To find a crystal among 12 crystals that contain tin with a longitudinal speed of sound of 5.819 km/s (within 0.100 km/s), candidates were calculated one after another at the PET-MAD-S 1.6 level using UPET 0.3.1.

For each candidate, the table below gives the volume per atom obtained in earlier calculations.

```json
[
  {"candidate": "NaSnSb", "structure": "P6_3mc", "volume per atom (Å³)": 31.270},
  {"candidate": "In3Au7Sn2Bi3", "structure": "P3m1", "volume per atom (Å³)": 24.514},
  {"candidate": "Si12Ge3Sn", "structure": "R3m", "volume per atom (Å³)": 21.435},
  {"candidate": "Si6Ge4SnPbC4", "structure": "Pm", "volume per atom (Å³)": 16.765},
  {"candidate": "Si6Ge2Sn3C", "structure": "P3", "volume per atom (Å³)": 21.577},
  {"candidate": "SnPbTeS", "structure": "P4/mmm", "volume per atom (Å³)": 29.883},
  {"candidate": "ZnSnSbAs", "structure": "I2_12_12_1", "volume per atom (Å³)": 28.252},
  {"candidate": "Mg6AlSn", "structure": "P-6m2", "volume per atom (Å³)": 21.379},
  {"candidate": "CdSn2Pb3S6", "structure": "Pm", "volume per atom (Å³)": 25.163},
  {"candidate": "MgSnTeSe", "structure": "P4/mmm", "volume per atom (Å³)": 26.899},
  {"candidate": "LaSn3", "structure": "Cu3Au type", "volume per atom (Å³)": 27.172},
  {"candidate": "Cu12SiGeSn2", "structure": "Fmm2", "volume per atom (Å³)": 13.030}
]
```

Among crystals that contain tin, a larger volume per atom has mostly gone with a lower longitudinal speed of sound in earlier results, and the choice of candidates is guided by this. A first calculation for Si12Ge3Sn gives 6.654 km/s. With the result above the target, we turned to CdSn2Pb3S6, whose volume per atom of 25.163 Å³ is larger, and found 3.309 km/s. On a linear estimate, the target should be met at a volume per atom near 22.366 Å³. Si6Ge2Sn3C, with a volume per atom of 21.577 Å³, is the nearest of the remaining crystals and gives 5.745 km/s. With 5.745 km/s, Si6Ge2Sn3C meets the target of 5.819 km/s, after three runs.